**Strain along [010] under uniaxial stress needed to reach a target mean nearest-neighbour distance in Si3Ge5 (Cm)**

The task is to find the strain along [010] under uniaxial stress at which Si3Ge5 (Cm) has a mean nearest-neighbour distance of 2.4496 Å, to within 0.0006 Å. The calculations use GFN1-xTB in tblite. The runs were limited to -3, -2, -1 and 0 %, and any answer has to be chosen from among these settings.

Run one is made at 0 %. It gives 2.4568 Å. The value so far is too high. Since stretching a crystal usually moves its atoms apart, the next setting to try is −1 %, which gives 2.4535 Å. Drawing a straight line through the last two points gives about −2.2 % for the target. The nearest setting we can use is −2 %. It gives 2.4499 Å. Since this lies within the tolerance, the search is finished.